Exercise: which of 13 crystals of space group P2/m has a Young's modulus of 132.5 GPa, within 7.0 GPa? The Young's modulus is calculated one candidate at a time with SevenNet-0 in SevenNet.

Values of mean nearest-neighbour distance for the candidates, known from earlier calculations, are given in the table.

```
candidate    mean nearest-neighbour distance (Å)
MnMo3N4                                   2.1542
TaW3                                      2.7519
CoCu                                      2.4754
Co3Ni4Ag                                  2.4692
AlInCu2O4                                 1.9085
Al5Co2Ru3                                 2.5168
Hf4TaNb3Re4                               2.8225
Hf2SiGeO8                                 1.8992
FeNi2Cu                                   2.4531
Nb4Co7Cu                                  2.5003
YScAl2N4                                  2.1661
FeCo3Ni4                                  2.4703
ZrHfNb2N4                                 2.2349
```

The choice is guided by a trend seen in earlier results for crystals of space group P2/m: a larger mean nearest-neighbour distance mostly comes with a lower Young's modulus. The first candidate is Co3Ni4Ag. Its Young's modulus comes out as 166.0 GPa. The result exceeds the target. We therefore choose Al5Co2Ru3, whose mean nearest-neighbour distance is larger (2.5168 Å), and obtain 170.9 GPa. This departs from the rule of thumb, since the result for Al5Co2Ru3 moved away from the target. The mean nearest-neighbour distance is not all that counts. The search continues. Being too high, this points towards a larger mean nearest-neighbour distance. The candidate TaW3, with a mean nearest-neighbour distance of 2.7519 Å, gives 129.6 GPa. The search therefore ends with this crystal.